Which of 10 crystals of space group Fm-3m has a refractive index of 1.652, within 0.030? We calculated the refractive index with r2SCAN in the unnamed plane-wave code, one candidate at a time. The minimum direct gap of each candidate, known from earlier calculations, is listed in the following table.

| candidate | minimum direct gap (eV) |
|---|---|
| Cs2ZrF6 | 7.891 |
| Ba2TaAsO6 | 2.612 |
| Cs2LiLaCl6 | 5.194 |
| Ba2ZrSnO6 | 4.836 |
| Sr2NbAlO6 | 3.496 |
| Cs2GeF6 | 7.370 |
| Ba2ZrTiO6 | 2.808 |
| Rb2SnCl6 | 3.051 |
| Cs2PtCl6 | 2.293 |
| Ba2YNbO6 | 3.534 |

For crystals of space group Fm-3m, earlier results indicate that the refractive index is mostly lower where the minimum direct gap is larger. The search made use of this relation.

The first candidate, Ba2TaAsO6, gives a refractive index of 2.395.

With the value above the target, the search moved to Cs2ZrF6, a crystal with a larger minimum direct gap (7.891 eV), which gives 1.439.

Linear estimation from the two most recent results points to a minimum direct gap of about 6.715 eV. Among the remaining crystals, Cs2GeF6, with 7.370 eV, is closest and gave 1.419.

Contrary to the rule of thumb, the result for Cs2GeF6 moved away from the target, indicating that the minimum direct gap is not the only factor. As the result falls short of the target, we turned to a crystal with a smaller minimum direct gap, namely Ba2ZrSnO6 (4.836 eV), which yields 2.068.

As the result exceeds the target, we turned to a crystal with a larger minimum direct gap, namely Cs2LiLaCl6 (5.194 eV), which yields 1.666.

This crystal thus satisfies the target of 1.652 within the tolerance and is the one sought.